**Finding the biaxial strain in the (100) plane at which Tb2BiO2 (I4/mmm) reaches a target density**

Target: a density of 9.19 g/cm³ for Tb2BiO2 (I4/mmm), with a tolerance of 0.03 g/cm³. We vary the biaxial strain in the (100) plane and calculate each case with PBE in VASP. Any run has to use one of -3, -1.5, 0, +1.5 and +3 %. Settings in between are not available.

Run one, at 0 %: 8.83 g/cm³. The current value is too low, and stretching a crystal usually lowers its density. So the next run uses -1.5 %. The result is 9.00 g/cm³.

The linear estimate from the last two runs is about -3.2 %. The nearest setting we can use is -3 %: 9.17 g/cm³. That is within the tolerance, so the search stops here.